Searching crystals that contain nitrogen for a chosen band gap

Which of 10 crystals that contain nitrogen has a band gap of 4.197 eV, within 0.200 eV? We calculate the band gap with PBE+D3 in GPAW 26.7.0, one candidate at a time. We start from the volume per atom of each candidate, which earlier calculations have already provided:

<table>
<tr><th>candidate</th><th>volume per atom (Å³)</th></tr>
<tr><td>BN (zinc blende)</td><td>5.904</td></tr>
<tr><td>Ga3AlN4 (P-43m)</td><td>11.613</td></tr>
<tr><td>InN (wurtzite)</td><td>15.721</td></tr>
<tr><td>CeN (rock salt)</td><td>15.791</td></tr>
<tr><td>CdSiN2 (R3m)</td><td>12.261</td></tr>
<tr><td>GaN (zinc blende)</td><td>11.981</td></tr>
<tr><td>GaN (wurtzite)</td><td>11.976</td></tr>
<tr><td>AlN (wurtzite)</td><td>10.561</td></tr>
<tr><td>ZnSiN2 (P3m1)</td><td>10.610</td></tr>
<tr><td>BN (wurtzite)</td><td>5.910</td></tr>
</table>

In earlier results for crystals that contain nitrogen, the volume per atom and the band gap mostly move in opposite directions, so a larger volume per atom points to a smaller band gap. This guides the choice. For GaN (zinc blende), the first candidate, the calculated band gap is 1.532 eV. That is too low. Moving to a smaller volume per atom, we take BN (wurtzite), whose volume per atom is 5.910 Å³. Its result is 5.205 eV. Since the result is above the target, we look for a larger volume per atom. AlN, at 10.561 Å³, gives 4.126 eV. Since this is close enough to 4.197 eV, we have found the crystal and stop here after three runs.